Screening crystals that contain oxygen for a target electronic permittivity

Among 10 crystals that contain oxygen, the search looks for one with an electronic permittivity of 5.013, within 0.090. Each candidate is calculated separately with PBEsol in the unnamed code. Earlier calculations give the band gap of each candidate, listed below.

```
candidate  structure  band gap (eV)
MgNb2O6         C2/m            3.9
Sr4TiSnO8       C2/m            3.3
LuScTa2O8      I-4m2            4.0
La2C2SO           Cm            2.0
AlIn3O6           R3            1.7
YVO4          I4_1/a            2.8
NaH3SeO5          Cc            3.8
Lu2Si2O7        C2/m            4.6
SrAg2O2     I4_1/amd            1.5
Mg4SiSnO8      F-43m            3.1
```

Among crystals that contain oxygen, a larger band gap mostly goes with a lower electronic permittivity, according to earlier results. This guides the choice of candidates.

1. First calculated is NaH3SeO5. Its electronic permittivity comes out as 2.431.
2. The result lies below the target. Next is SrAg2O2, whose band gap of 1.5 eV is smaller, and the calculation gives 6.324.
3. Linear estimate from the last two results: a band gap of about 2.3 eV. Nearest candidate left: La2C2SO, with 2.0 eV, giving 5.496.
4. Too high. The next candidate, YVO4, has a larger band gap of 2.8 eV and gives 5.071.

This crystal meets the target of 5.013, found after four runs.